Using VASP with r2SCAN, runs at several settings were made to find the biaxial strain in the (0001) plane at which the volume per atom of MnSnO3 (R-3) is 11.80 Å³, within 0.01 Å³. Only the settings -2.25, -1.5, -0.75 and 0 % were available for the runs.

A first run was made at -1.5 % and gave 11.89 Å³.

It is known that stretching a crystal usually gives it more volume. As the current value was too high, this pointed towards -2.25 %, and that run returned 11.80 Å³.

That is within the tolerance, so this run concluded the search.